Among 13 crystals that contain aluminium, a crystal with a minimum direct gap of 1.794 eV, within 0.100 eV, was sought by calculating the minimum direct gap of one candidate after another with SCAN in VASP 6.6.1. The crystal structures used in these calculations had previously been relaxed with r2SCAN. The mean atomic mass of each candidate is already known and is listed in the following table.

```
candidate           mean atomic mass (u)
GaAl3N4 (Cm)                       25.84
LaMgAlO4 (Aem2)                    36.31
Sc2AlGaN4 (I-4)                    30.33
Al3In5N8 (C2/m)                    47.94
Al3BAsP3 (Pmm2)                    32.45
Al2HgS4 (I-4)                      54.68
Sc4Al3N7 (R3m)                     25.63
Al2O3 (R3m)                        20.39
ScAl2GaO6 (R3)                     26.46
Sr2NbAlO6 (P4/mmm)                 39.11
AlGa2In3P6 (Cm)                    58.06
MgHfAl2O6 (R32)                    35.28
GaAl3N4 (Pm)                       25.84
```

Among crystals that contain aluminium, a higher mean atomic mass has in earlier results mostly gone with a smaller minimum direct gap, which served as a guide in choosing the next candidate.

Starting with LaMgAlO4, the calculation gives a minimum direct gap of 3.172 eV.

This is too high, so a crystal with a higher mean atomic mass is taken next: Al3In5N8, with a mean atomic mass of 47.94 u. It gives 1.703 eV.

This crystal is therefore the one that was sought, and the search ended there.